We looked for a longitudinal speed of sound of 5.6 km/s, within 0.1 km/s, among 15 crystals that contain nitrogen. One candidate at a time was calculated with MACE-MPA-0+D3(BJ) in MACE 0.3.16.

The following table reports, for each candidate, the volume per atom obtained in earlier calculations.

```
candidate          volume per atom (Å³)
Cd2SiGeN4 (I-4)                    12.5
Si2PbN4 (Imma)                     10.6
Y2Sc3AlN6 (Cm)                     11.9
InN (wurtzite)                     15.8
BaNa2MgN2O8 (P-3)                  11.8
Zr3Hf3SN6O2 (Cm)                   12.6
Sc3AlGaN5 (I4mm)                   10.5
In4PN3 (P-43m)                     17.6
Y2InN3 (C2/m)                      13.8
YSc9Ga2N12 (C2/m)                  11.2
ZrHf5N6O3 (Cm)                     11.8
B6As5N (P31m)                      12.5
Sc2AlGaIn2N6 (Pm)                  10.9
AlIn7N8 (Cm)                       15.0
Al4As2PN (I-4)                     18.2
```

For crystals that contain nitrogen, earlier results indicate that the longitudinal speed of sound is mostly lower where the volume per atom is larger. The choice of candidates follows this trend. The first candidate was Sc3AlGaN5, with a longitudinal speed of sound of 9.1 km/s. Since the value was above the target, we chose a crystal with a larger volume per atom. The choice was In4PN3, at 17.6 Å³, which gave 5.1 km/s. From the last two results, a linear estimate puts the target at a volume per atom of roughly 16.7 Å³. Among those left, InN is nearest with 15.8 Å³. It yielded 5.3 km/s. The last two results define a straight line that reaches the target at a volume per atom of about 13.1 Å³. The nearest remaining candidate, Zr3Hf3SN6O2 with 12.6 Å³, gave 5.8 km/s. Drawing a straight line through the last two results gives a volume per atom of about 13.9 Å³ for the target. We chose Y2InN3, at 13.8 Å³, and obtained 6.6 km/s. Y2InN3 did not follow the rule of thumb, since its result lay further from the target. The volume per atom is thus only a partial guide. With the result above the target, we turned to AlIn7N8, whose volume per atom of 15.0 Å³ is larger. It yielded 5.6 km/s. It is therefore the crystal that was looked for. The search required six runs.